Reaching a set band gap in Lu4Ti3O12 (R-3) by changing the biaxial strain in the (0001) plane

The question is at which biaxial strain in the (0001) plane the band gap of Lu4Ti3O12 (R-3) reaches 5.41 eV, within 0.03 eV. We answer it with PBE0 calculations in VASP. The crystal structures were relaxed beforehand with r2SCAN, a different method from the one used here. The available runs are at -3, -2, -1 and 0 % only.

At 0 % the result is 5.00 eV. The first run used a setting at the end of the range. Its result was too low. Only settings on one side remain. The next run uses -1 %. It gives 5.19 eV. A linear estimate through the last two runs points to about -2.2 %. We run the nearest setting, -2 %, and obtain 5.39 eV. That is within the tolerance, so the search stops here.